**Search over thickness of a film with (11-20) faces for a target electron affinity of Zn4Se3S (R3m)**

Using the unnamed code with PBEsol, I looked for the thickness of a film with (11-20) faces at which the electron affinity of Zn4Se3S (R3m) came to 3.723 eV, allowing a deviation of 0.006 eV. Only the settings 3.9, 5.9, 7.9 and 9.8 Å were available for runs, so I could not check anything in between.

At 7.9 Å, the first result was 3.741 eV. The value was above the target, but a single run gave no direction, so I tried 3.9 Å as well. That gave 3.318 eV. The results at 3.9 Å and 7.9 Å bracketed the target, so I ran 5.9 Å next, between them, and got 3.725 eV. The result was within the tolerance, which ended the search after three runs.

All runs mentioned so far are collected below in the order they were carried out.

| thickness (Å) | electron affinity (eV) |
|---|---|
| 7.9 | 3.741 |
| 3.9 | 3.318 |
| 5.9 | 3.725 |